Tuning the lattice parameter b of LaNi2Ge2 (Fmmm) by share of Ge replaced by Si

The lattice parameter b of LaNi2Ge2 (Fmmm) should come to 5.914 Å, within 0.007 Å. The share of Ge replaced by Si that achieves this is sought with PBE in CP2K. The available settings are 0, 25, 50, 75 and 100 %, and nothing in between can be run.

The first run, at 100 %, gives 5.856 Å. Run one took an extreme setting and fell short. Settings on one side are all that is left. Trying 75 % gives 5.898 Å. The change helped but did not suffice. At 50 %, further along, the value is 5.917 Å. This lies within the tolerance. Done in three runs.

Below, each run from the text above appears in sequence.

```
share replaced (%)  b (Å)
100                 5.856
75                  5.898
50                  5.917
```